The question addressed here is which pressure yields a volume per atom of 26.408 Å³ for CsRbPtCl6 (F-43m), within 0.400 Å³. It is answered by PET-OMat-S calculations in UPET. Runs can be carried out at 0, 1.5, 3, 4.5 and 6 GPa and at no other settings.

A first run at 0 GPa gives 31.364 Å³. The last value was found to be too high. This points to the side of 3 GPa, because pressure lowers the volume per atom, and a value of 26.245 Å³ was obtained with that setting. Since the deviation from 26.408 Å³ is within the tolerance, this setting was accepted and the search was terminated after two runs. By interpolating between the calculated points, a setting of about 2.90 GPa is estimated for a value of exactly 26.408 Å³.